At what biaxial strain in the (110) plane does the band gap of Al2CdS4 (I-4) reach 2.64 eV, to within 0.01 eV? We answer this with calculations using PBEsol in GPAW 26.7.0. The runs are restricted to -1, 0, +1 and +2 %, and no other settings can be used.

We start at 0 %, which gives 2.83 eV. This lies above the target, and one point alone does not tell us which way to move. At +1 % we obtain 2.75 eV. A linear estimate from the last two runs puts the target at about +2.4 %. The nearest setting we can use is +2 %, giving 2.65 eV. As this falls within the tolerance, we stop the search, having made three runs in total.